Search among 10 crystals that contain bismuth for a Fermi velocity of 6.413 ×10⁵ m/s, tolerance 0.200 ×10⁵ m/s. Method: WC in GPAW, one candidate per run. All geometries come from a prior relaxation with PBE.

Known mean atomic mass for all candidates:

```
candidate,structure,mean atomic mass (u)
Pd2BiSb,P-6m2,135.90
PbBi,WC type,208.09
AlInBi2,R-3m,139.94
GaInBi2,P4/mmm,150.63
PbBi,CsCl type,208.09
InBi,P4/nmm,161.90
HgSnBiAs,R3m,150.80
PbBi,P4/mmm,208.09
PbBi,R-3m,208.09
SnPbBiSb,R3m,164.16
```

Earlier results on crystals that contain bismuth are used here. In that group, the Fermi velocity is mostly higher where the mean atomic mass is higher.

Run 1 is HgSnBiAs. The Fermi velocity comes out at 4.357 ×10⁵ m/s.

Too low. Next is a crystal with a higher mean atomic mass: SnPbBiSb, at 164.16 u. It gives 6.522 ×10⁵ m/s.

This is the crystal in question, and the search is done.